## Screening crystals that contain lithium by formation energy

For 14 crystals that contain lithium, a formation energy of -2.13 eV/atom is sought, within 0.08 eV/atom. One candidate at a time is calculated, using PBEsol in the unnamed code.

For each candidate, mean nearest-neighbour distance has already been calculated. The results are given in the table.

```
candidate      structure  mean nearest-neighbour distance (Å)
LiVMnO4             Cmcm                               1.7988
Li4TaNbVBiO12         R3                               1.9082
LiMg14Ga            Amm2                               3.0562
NaLiAl2S4         C222_1                               2.3214
Li2CeYSe4           C2/m                               2.7807
Li2CuPS4             I-4                               2.1817
Li3NbS4            P-43m                               2.3589
NaLiSe2             P3m1                               2.6507
Na2LiCuTe2         P-6m2                               2.8144
LiBiO3               R-3                               2.0957
Li2VO2F             C2/m                               1.9840
LiTa2AgSe6            R3                               2.4837
LiAgB2Se4            I-4                               2.1944
Li2ScInO4          I-4m2                               2.1231
```

For crystals that contain lithium, earlier results indicate that mean nearest-neighbour distance and formation energy mostly rise together. The candidates are chosen with this in mind.

For Li2CeYSe4, taken first, a formation energy of -1.63 eV/atom is found. The result is too high. A smaller mean nearest-neighbour distance is therefore sought. LiTa2AgSe6 is chosen (2.4837 Å), and it gives -0.57 eV/atom. The rule of thumb fails for LiTa2AgSe6. Its result lies further from the target. The mean nearest-neighbour distance alone is not enough. The search proceeds. Being too high, the value calls for a smaller mean nearest-neighbour distance. For LiVMnO4, with 1.7988 Å, the result is -2.14 eV/atom. With this crystal, the search is complete after three runs.